Our question is which of 13 crystals that contain scandium has a formation energy of -2.28 eV/atom, allowing a tolerance of 0.09 eV/atom. We calculate the formation energy with r2SCAN in VASP, one candidate after another.

Earlier calculations have already provided the mean nearest-neighbour distance for every candidate, as shown in the table below.

```
candidate          structure  mean nearest-neighbour distance (Å)
NaScS2                  R-3m                               2.6624
ScAgS2                  P3m1                               2.5103
ScAlN2                 P-6m2                               2.0382
ScSbO3                   R3m                               2.0130
YSc2AlN4              I4/mmm                               2.1451
ScPtSb          half-Heusler                               2.7524
Mg3Sc2Al3InO12            Cm                               1.9300
LaSc3                  Fm-3m                               3.3033
LaScTaNbO8                P2                               1.9730
BaSrScNbO6                R3                               2.1478
Y3ScZrHfO10               Cm                               2.1006
Sc3GaO                 Pm-3m                               2.3536
ScSiO                   R-3m                               2.1975
```

Earlier results for crystals that contain scandium show that those with a larger mean nearest-neighbour distance mostly have a higher formation energy as well, and we can use this to guide our choice.

Our first choice is LaScTaNbO8. Its formation energy turns out to be -3.44 eV/atom. Since the result is too low, the next candidate should have a larger mean nearest-neighbour distance. Sc3GaO, at 2.3536 Å, gives -1.66 eV/atom. From a linear estimate based on the last two results, the target lies at a mean nearest-neighbour distance of about 2.2210 Å. Among those left, ScSiO is nearest (2.1975 Å) and gives -2.26 eV/atom. This crystal therefore meets the target of -2.28 eV/atom within the tolerance, and the search stops after three runs.